Goal: find the biaxial strain in the (0001) plane at which the maximum zone-centre phonon frequency without LO shift of ZrHfSeS3 (P3m1) reaches 317 cm⁻¹, within 2 cm⁻¹. We run PBE+D3(BJ) calculations in GPAW. The only settings we can calculate are 0, +1.2, +2.4 and +3.6 %.

Starting point +1.2 %. Result: 322 cm⁻¹. Too high so far, and the direction is unclear from a single run. We add a run at 0 %: 331 cm⁻¹. A straight line through the last two runs reaches the target at about +1.9 %. The nearest available setting is +2.4 %, and it gives 314 cm⁻¹. Between the neighbouring settings +1.2 % and +2.4 %, the result passes 317 cm⁻¹, but neither run lands within the tolerance. The closest setting is +2.4 % with 314 cm⁻¹. A linear estimate places the target at roughly +1.9 %.

Here are the runs from this entry, in the order they ran.

| strain (%) | max. phonon at Γ, no LO shift (cm⁻¹) |
|---|---|
| 1.2 | 322 |
| 0 | 331 |
| 2.4 | 314 |